Here's a search for the strain along the line at right angles to a shortest lattice vector under uniaxial stress at which HfSnSeS3 (single layer) has an electron affinity of 6.101 eV (tolerance 0.004 eV). All runs are HSE06, done in VASP 6.6.1. The crystal structures were relaxed beforehand with a different method, PBE. For reference, the setup only allows runs at -1.6, -0.8, 0, +0.8 and +1.6 %.

The first run, at 0 %, gives 6.069 eV. Too low. With only one point it isn't clear which way to move, so I tried −0.8 % next and got 6.040 eV.

A straight line through the last two runs hits the target at about +0.88 %. The nearest setting available is +0.8 %, which gives 6.093 eV. Right direction, not enough distance. Going further to +1.6 % gives 6.115 eV. So the search ends without a match. The results for +0.8 % and +1.6 % bracket 6.101 eV, but both are outside the tolerance. The nearest is +0.8 % at 6.093 eV, and a linear interpolation suggests the target would be reached at about +1.09 %.